### Tuning the biaxial strain in the (0001) plane to reach a chosen density for InAg3Au (R3m)

Using SevenNet-l3i5 in SevenNet, we searched for the biaxial strain in the (0001) plane at which the density of InAg3Au (R3m) equalled 10.844 g/cm³ within 0.010 g/cm³. Calculations were limited to the settings -1.5, -0.75, 0, +0.75 and +1.5 %.

The search started with a run at −0.75 %, which gave 11.040 g/cm³. The result so far was too high. Since stretching a crystal usually lowers its density, the next run used +0.75 %, which gave 10.915 g/cm³. According to a straight line through the two latest points, the target lay near +1.60 %. A run at +1.5 %, as close to this as possible, gave 10.843 g/cm³. The result was close enough to 10.844 g/cm³, within the tolerance, and the search stopped here.

All runs from this exercise are collected in the following table in the order in which they were made.

```
strain (%)	density (g/cm³)
-0.75	11.040
0.75	10.915
1.5	10.843
```